We have 11 crystals that contain selenium and want one with an effective hole mass of 0.452 mₑ, give or take 0.030 mₑ. The effective hole mass is obtained from MS2 calculations in VASP 6.6.1, for one candidate after another. For reference, the table below lists the band gap of every candidate, taken from earlier calculations.

```
candidate           band gap (eV)
ZnCdSe2 (P-4m2)              1.14
CdPbSe2 (P-4m2)              0.96
ZnSe (R3m)                   1.73
Mg2CdHgSeS3 (Amm2)           1.49
Cd4TeSeS2 (Cm)               0.78
MgHgTeSe (Pmm2)              0.72
Mg3CdSeS3 (Amm2)             2.44
Cd4Te2SeS (P3m1)             0.46
MgCdHg2SeS3 (Pm)             0.56
BiSeI (Pnma)                 1.76
Bi4Se4I3Br (Pm)              1.72
```

The choice is guided by what earlier results show for crystals that contain selenium, namely that a larger band gap mostly comes with a larger effective hole mass.

We calculate Mg3CdSeS3 first and obtain 0.537 mₑ. The value exceeds the target, so we turn to a crystal with a smaller band gap. For BiSeI, at 1.76 eV, the result is 0.899 mₑ. The result for BiSeI runs against the guide and away from the target, which shows that the band gap alone does not settle the matter. The search continues. To bring the value down, we pick ZnCdSe2, whose band gap of 1.14 eV is smaller. This yields 0.237 mₑ. A straight line through the last two results puts the target at a band gap of about 1.34 eV. Of the candidates left, Mg2CdHgSeS3 comes nearest (1.49 eV), and it gives 0.464 mₑ. That matches 0.452 mₑ within the tolerance, so this crystal is the one sought, found after four runs.